**Identification of a crystal with a given minimum direct gap among crystals of space group Pmm2**

It was to be determined which of 10 crystals of space group Pmm2 has a minimum direct gap of 1.2 eV within 0.1 eV. Candidates were calculated one after the other using CP2K 2026.2 at the rev-vdW-DF2 level. For each candidate, the volume per atom was determined in earlier calculations. These values are listed in the following table.

\begin{tabular}{lr}
\hline
candidate & volume per atom (Å³) \\
\hline
Mo2SeS3 & 18.88 \\
Al3InP3N & 18.78 \\
SrCaAsI & 44.46 \\
WMo3S8 & 18.09 \\
Al4SbAs2P & 24.33 \\
Al3InAsP3 & 22.73 \\
Al4Bi2SbP & 29.10 \\
Al3InSbP3 & 24.24 \\
WMo3Te8 & 26.44 \\
W3MoSe8 & 21.01 \\
\hline
\end{tabular}

For crystals of space group Pmm2, it was found earlier that the minimum direct gap is mostly smaller where the volume per atom is larger. This trend is used in selecting candidates.

A first calculation for Al4Bi2SbP gave 0.2 eV. Since the last result was too low, a candidate with a smaller volume per atom was taken. For WMo3S8 (18.09 Å³), 1.5 eV was obtained. A linear estimate from the last two results placed the target at a volume per atom of about 20.63 Å³. The nearest candidate left was W3MoSe8 (21.01 Å³), which gave 1.1 eV. This crystal is therefore the one that was sought, and the search is ended.